### Ge2Sb2Te5 (P-3m1): adjusting biaxial strain in the (0001) plane to reach a wanted in-plane stress

The aim here is an in-plane stress of 2.0 GPa for Ge2Sb2Te5 (P-3m1), accurate to 0.2 GPa, and the setting to vary is the biaxial strain in the (0001) plane. All runs use rev-vdW-DF2 in VASP 6.6.1. The calculations are limited to a fixed set of settings, namely -3, -1.5, +1.5 and +3 %, and no values in between are available.

At +1.5 %, the starting point, the result is 1.1 GPa. The value so far is too low. Since more stretching needs more tensile stress, the next setting should lie on the side this indicates, and so we take +3 %, which gives 2.1 GPa. That meets the tolerance, and we can stop after two runs.